**The band gap of LuN (rock salt) as a function of thickness of a film with (001) faces**

The target is a band gap of 0.26 eV for LuN (rock salt), within 0.01 eV. We calculate with PBE in Quantum ESPRESSO to locate the thickness of a film with (001) faces that gives it. The structures come from a prior relaxation with PBEsol. Runs are available at 7, 9.4, 11.7 and 14.1 Å and at no other setting.

The search begins at 7 Å, which gives 0.37 eV.

The opening run at the edge of the range returns a value above the target. That leaves settings on one side only, and 9.4 Å comes next, with a result of 0.26 eV.

The result lies within the tolerance, which ends the search after two runs.